Goal for AlIr (CsCl type): find the thickness of a film with (110) faces that gives a density of states near the Fermi level of 0.26 states/eV per atom, to within 0.01 states/eV per atom. Runs are done in SIESTA at the PBE level. Structures used here were first relaxed at the PBEsol level. The available settings are 6.3, 10.6, 14.8 and 19 Å, and no others can be run.

Starting at 19 Å, the calculation gives 0.23 states/eV per atom. First run used the outermost setting, and the value was too low. That leaves settings on one side only. Next: 10.6 Å, which gives 0.32 states/eV per atom. Since the target falls between 10.6 Å and 19 Å, the next run is at 14.8 Å, between them: 0.26 states/eV per atom. That is within the tolerance of the target, so the search stops here.